Matching a required maximum zone-centre phonon frequency without LO shift within a set of crystals of three elements

Among 9 crystals of three elements, one is sought whose maximum zone-centre phonon frequency without LO shift equals 315.77 cm⁻¹ within 20.00 cm⁻¹. The candidates are calculated one after the other with r2SCAN in the unnamed code. The bulk modulus of each candidate is known from earlier calculations and is listed below.

| candidate | structure | bulk modulus (GPa) |
|---|---|---|
| MoSiC2 | P6_3mc | 223.65 |
| TaNbSi | P3m1 | 164.99 |
| NaMgF3 | cubic perovskite | 79.21 |
| LiMgSb | P4/nmm | 42.67 |
| Li2MgBi | P4/mmm | 32.95 |
| TaMoC2 | P-6m2 | 331.90 |
| La4Y2O9 | R3 | 126.92 |
| AlInO3 | R32 | 212.58 |
| Tl2ICl | P4/mmm | 17.86 |

The choice is guided by earlier results for crystals of three elements: where the bulk modulus is higher, the maximum zone-centre phonon frequency without LO shift is mostly higher as well.

The search begins with Tl2ICl. Its maximum zone-centre phonon frequency without LO shift is calculated to be 70.34 cm⁻¹.

Since the value is too low, a candidate with a higher bulk modulus is chosen, namely TaNbSi (164.99 GPa). The calculation gives 428.52 cm⁻¹.

The last two results suggest, by a linear estimate, a bulk modulus of about 118.68 GPa. La4Y2O9 is closest among those left, at 126.92 GPa. It yields 546.97 cm⁻¹.

The result for La4Y2O9 moved away from the target, contrary to the rule of thumb. The bulk modulus is therefore not all that determines the result. The search continues. Since the value is too high, a candidate with a lower bulk modulus is chosen, namely Li2MgBi (32.95 GPa). The calculation gives 324.21 cm⁻¹.

As this agrees with the target value of 315.77 cm⁻¹ within the tolerance, this crystal is the one sought.